## Determination of the strain along [1-100] under uniaxial stress at which AlGaInSb3 (P3m1) attains a specified density

This entry documents a search for the strain along [1-100] under uniaxial stress at which AlGaInSb3 (P3m1) attains a density of 4.874 g/cm³ (tolerance 0.005 g/cm³), using PBE in SIESTA. Calculations are available only at the following settings: -2, -1, 0, +1 and +2 %.

Starting at 0 %, the value obtained is 4.893 g/cm³. As stretching a crystal usually lowers its density, and the value obtained so far was too high, the search continued with +2 %. The result was 4.846 g/cm³. From the last two points, a linear estimate puts the target at roughly +0.8 %. The nearest setting is +1 %, where the result is 4.871 g/cm³. This is within the tolerance, and the search ends here.

All of the runs described in this section appear in the table below, ordered as they were performed.

```
strain (%)  density (g/cm³)
0                     4.893
2                     4.846
1                     4.871
```